For Pt6WMo2 (C2/m), which strain along [001] under uniaxial stress brings the mean nearest-neighbour distance to 2.7337 Å, within 0.0010 Å? Each trial is a PET-OMat-S calculation in UPET. The available settings are -2.4, -1.6, -0.8 and 0 %. There are no runs at any other setting.

Starting point: 0 %, which gives 2.7509 Å. We know that stretching a crystal usually moves its atoms apart. With the current value too high, that points to -1.6 %, and the run there gives 2.7337 Å. That is within the tolerance, so the search stops here.